Biaxial strain in the (001) plane and the electronic permittivity of HfTiPb2O6 (Pmm2)

In this example, runs with PBE in VASP are made at different settings of biaxial strain in the (001) plane until the electronic permittivity of HfTiPb2O6 (Pmm2) lies within 0.010 of 6.107. The admissible settings are -1.6, -0.8, 0, +0.8 and +1.6 %, and no values between them are computed.

Starting at 0 %, the calculation gives 6.291. With the value above the target and no trend yet known, the next run is at +1.6 %. It yields 6.365. The value moved away from the target, so the direction is reversed. At -0.8 % the result is 6.218. The last step went in the right direction but not far enough. The next run is at -1.6 %, further on, and gives 6.111. Since this value is within the tolerance, no further run is needed. In total, the search took four runs.